Question: at what strain along [010] under uniaxial stress is the density of Al2Ru (Fddd) equal to 6.194 g/cm³, within 0.007 g/cm³? Method: r2SCAN calculations with the unnamed code. Only the settings 0, +1.2, +2.4 and +3.6 % are available for runs.

At 0 %, the first result is 6.244 g/cm³. The value is too high. Since stretching a crystal usually lowers its density, the next setting to try is +2.4 %, which gives 6.145 g/cm³.

A straight line through the last two runs reaches the target at about +1.2 %. The nearest available setting is +1.2 %, which gives 6.194 g/cm³. This is within the tolerance, so the search stops here.